To find which of 10 crystals that contain tin has a bulk modulus within 4.0 GPa of 158.8 GPa, I calculated the candidates in turn with PET-OMAD-S, using UPET 0.3.1.

From earlier calculations, the volume per atom of each candidate is already known:

| candidate | volume per atom (Å³) |
|---|---|
| Si4GeSn3 (Pm-3m) | 20.7 |
| InAu2Sn (P-3m1) | 22.1 |
| GeSnSbCl (Amm2) | 24.1 |
| Ge6Sn2TeSe7 (Pm) | 23.7 |
| CuAu2Sn3 (P-3m1) | 21.0 |
| Hf2Ni2GeSn (P-4m2) | 17.3 |
| HfSnN2 (Ima2) | 16.6 |
| SiSn2Pb (R3m) | 32.2 |
| Li4Cd2GeSnS8 (Pm) | 21.6 |
| Si2GeSn3C6 (Cm) | 13.3 |

Among crystals that contain tin, a larger volume per atom has mostly gone with a lower bulk modulus in earlier results. I let that steer which candidate to try.

I began with GeSnSbCl and found a bulk modulus of 53.8 GPa.

Too low. Next I took Si2GeSn3C6, whose volume per atom is smaller (13.3 Å³), and got 157.7 GPa.

That makes this the crystal I was after, matching 158.8 GPa closely enough.